# Adjusting pressure to reach a set mean nearest-neighbour distance in NiCuRu (Fmm2)

This search looked for the pressure that brought the mean nearest-neighbour distance of NiCuRu (Fmm2) to 2.39 Å, with a tolerance of 0.01 Å, using PET-OMAD-S in UPET 0.3.1. Calculations could be carried out only at 0, 5, 10 and 15 GPa.

The first run, at 0 GPa, gave 2.45 Å.

The run left the value too high. As pressure usually brings the atoms closer together, the setting was moved to 10 GPa, and the result was 2.41 Å.

A linear estimate from the last two runs put the target at about 15.0 GPa, so the next run was made at the nearest available setting, 15 GPa. It gave 2.39 Å.

With the result within the tolerance around the target of 2.39 Å, the search was complete after three runs.

The complete set of runs, in the order they were submitted, is given in the table that follows.

| pressure (GPa) | mean nearest-neighbour distance (Å) |
|---|---|
| 0 | 2.45 |
| 10 | 2.41 |
| 15 | 2.39 |